Goal: among 14 crystals of space group Immm, find one with a formation energy of -1.503 eV/atom within 0.060 eV/atom. Each candidate is calculated in turn with LDA using SIESTA 5.4.2. Listed below is the mean nearest-neighbour distance for each candidate, taken from earlier calculations.

```
candidate	mean nearest-neighbour distance (Å)
Mg2ZnTeSe2	2.7107
Sc2TaNbO8	1.9785
NbPd2	2.7581
VPd2	2.6418
CoNi2Si6	2.2907
RhP4	2.3540
BiSbSe3	2.9041
CoIr2Si6	2.3290
TaPd2	2.7397
Co2PtSi6	2.3145
ZnHg2TeSe2	2.7548
TiMo3	2.6686
VNi2	2.4609
Co2PdSi6	2.3110
```

Among crystals of space group Immm, earlier results show that a larger mean nearest-neighbour distance mostly goes with a higher formation energy, and the choice follows this.

1. The first candidate is VPd2, and its formation energy comes out as -0.320 eV/atom.
2. Too high. Turning to a smaller mean nearest-neighbour distance, the next candidate is CoNi2Si6 (2.2907 Å), which gives -0.540 eV/atom.
3. Above target, so the search moves to a smaller mean nearest-neighbour distance: Sc2TaNbO8 at 1.9785 Å gives -3.537 eV/atom.

After three runs, the search ends with no crystal found. The rule behind the search, together with the results obtained, places the wanted mean nearest-neighbour distance between 1.9785 Å and 2.2907 Å. None of the remaining untried candidates lies there. Closest: CoNi2Si6, with -0.540 eV/atom.